At which biaxial strain in the (001) plane does the mean nearest-neighbour distance of PtS (P4_2/mmc) reach 2.3374 Å, within 0.0006 Å? This is determined by calculations with PBE in VASP. Calculations can be carried out at -0.75, 0, +0.75 and +1.5 % and at no other settings.

A first run at 0 % gives 2.3337 Å. The value so far is too low. Since stretching a crystal usually moves its atoms apart, the next setting was taken on the side this indicates: +1.5 %, which gave 2.3421 Å. The last two runs, joined by a straight line, put the target near +0.66 %. At +0.75 %, the nearest available setting, 2.3377 Å is obtained. This is within the tolerance, and the search ends.